## Finding a target minimum direct gap among crystals of space group P4/mmm that contain fluorine

Among 9 crystals of space group P4/mmm that contain fluorine, I searched for the one whose minimum direct gap is 4.690 eV, with a tolerance of 0.200 eV. I calculated the minimum direct gap for each candidate in turn using PBE+D3(BJ) in CP2K 2026.2. The candidates and their known mean atomic mass are given in the following table.

```
candidate,mean atomic mass (u)
Rb4SrSe2F2,69.5
Na2ClF,25.1
BaSrF4,50.2
Na4SrSe2F2,41.7
K2ClF,33.2
Rb2ClF,56.3
K4SrSe2F2,48.9
Li2ClF,17.1
SrLi4Se2F2,34.6
```

Earlier results for crystals of space group P4/mmm that contain fluorine show that those with a higher mean atomic mass mostly have a smaller minimum direct gap. I used this to guide my choice.

1. The search started with BaSrF4, whose minimum direct gap turned out to be 6.608 eV.
2. This was too high, so I chose a crystal with a higher mean atomic mass next: Rb4SrSe2F2, whose mean atomic mass is 69.5 u. It gave 1.092 eV.
3. A linear estimate from the last two results pointed to a mean atomic mass of about 56.9 u. I picked Rb2ClF, with 56.3 u, as the closest remaining crystal and obtained 4.672 eV.

That meets the target of 4.690 eV within the tolerance, so this is the crystal I wanted, found after three runs.